## Search over share of Ti replaced by Hf for a prescribed density of states near the Fermi level of TiH2 (I4/mmm)

Target: density of states near the Fermi level of TiH2 (I4/mmm) equal to 0.313 states/eV per atom, tolerance 0.010 states/eV per atom. Variable: share of Ti replaced by Hf. Method: PBEsol. Program: Quantum ESPRESSO 7.5. Runs are available only at the following settings: 0, 25, 50, 75 and 100 %.

At 100 %, the calculated value is 0.184 states/eV per atom.

Run 1 was made at an extreme setting, and its result was too low. The search therefore continues on one side only, with 50 %. Result: 0.307 states/eV per atom. This meets the target within the tolerance, which concludes the search.